At which biaxial strain in the (11-20) plane does the minimum direct gap of AlInO3 (R32) equal 2.639 eV, within 0.010 eV? The question is answered by PBEsol calculations in SIESTA 5.4.2. The admissible settings for a run are limited to -0.8, 0, +0.8 and +1.6 %.

The search begins at 0 %, where the result is 2.732 eV. With the value too high and the trend unknown, the next run is placed at +1.6 %, giving 2.540 eV.

The straight line through the two most recent points crosses the target at about +0.78 %. A run at +0.8 %, the nearest available setting, gives 2.638 eV. As this is within the tolerance of the target value, no further runs were made. The search required three runs.